The task is to determine at which pressure the band gap of MgSnO2 (P4mm) comes to 1.84 eV within 0.02 eV. Each run is an r2SCAN+D3(BJ) calculation in VASP. Runs are available only at 0, 2, 4 and 6 GPa, and no intermediate settings may be used.

A first calculation at 6 GPa yields 1.64 eV. The first run sat at the very edge of the available settings, and its value came out too low. That leaves only one direction in which to move, so the next run uses 4 GPa. The result is 1.72 eV. The last step went the right way but not far enough, so we continue further to 2 GPa. This gives 1.84 eV. This falls within the tolerance, and with it the search ends after three runs in all.